To identify which of 11 crystals that contain tellurium has an effective electron mass of 0.24 mₑ, within 0.01 mₑ, candidates are calculated singly with PBEsol+D3 in SIESTA.

The table lists the band gap of the candidates, as obtained in earlier calculations.

| candidate | structure | band gap (eV) |
|---|---|---|
| GaAgTe2 | I-42d | 0.39 |
| Zn2TeSe | P3m1 | 0.61 |
| Al3InHg2Te8 | C2 | 0.92 |
| Mg5Te4Se | I-4 | 2.51 |
| Mg4TeS3 | P3m1 | 1.41 |
| Rb2Te | antifluorite | 2.05 |
| Al4Te2SeS | P3m1 | 0.73 |
| Cd5TeSe2S2 | I-4m2 | 0.64 |
| In2HgTe4 | I-4 | 0.51 |
| Zn3Te2Se | P3m1 | 0.71 |
| Zn4TeSe3 | P-43m | 1.23 |

Earlier results for crystals that contain tellurium show that a larger band gap mostly comes with a larger effective electron mass. This trend guides the choice of candidates.

Candidate 1 is Zn3Te2Se, and the result is 0.09 mₑ. This is below the target, so the next candidate has a larger band gap: Mg4TeS3, with a band gap of 1.41 eV. It gives 0.24 mₑ. This crystal therefore meets the criterion, and the search stops after two runs.